This search targets a volume per atom of 17.2 Å³, within 0.1 Å³, for Ti (hcp), varying the pressure. All runs use MEAM in LAMMPS. Runs can be performed at 0, 3, 6, 9 and 12 GPa, and at no other setting.

Starting at 0 GPa, the calculation returns 17.6 Å³.

It is known that pressure lowers the volume per atom. As the value was too high, the search moved to 3 GPa, and the result was 17.2 Å³. This meets the target within the tolerance. In total, two runs were needed.